## Finding the biaxial strain in the (001) plane that gives LaCd2Ru2B (P4/mmm) the wanted density of states near the Fermi level

The question for LaCd2Ru2B (P4/mmm) is at which biaxial strain in the (001) plane its density of states near the Fermi level reaches 0.64 states/eV per atom, within 0.01 states/eV per atom. I am answering it with PBEsol calculations in VASP. For this question I am limited to the settings 0, +1.5, +3 and +4.5 %, and I cannot place runs between them.

My first calculation was at 0 %. The result is 0.67 states/eV per atom.

Since the first value, taken at one end of the available settings, was too high, the remaining candidates all lie on a single side. Next comes +3 %, and it gives 0.58 states/eV per atom.

Drawing a straight line through the last two results, I estimate the target at roughly +1.0 %. I ran the closest available setting, +1.5 %, and got 0.63 states/eV per atom.

Since this is within the tolerance, no further runs were needed.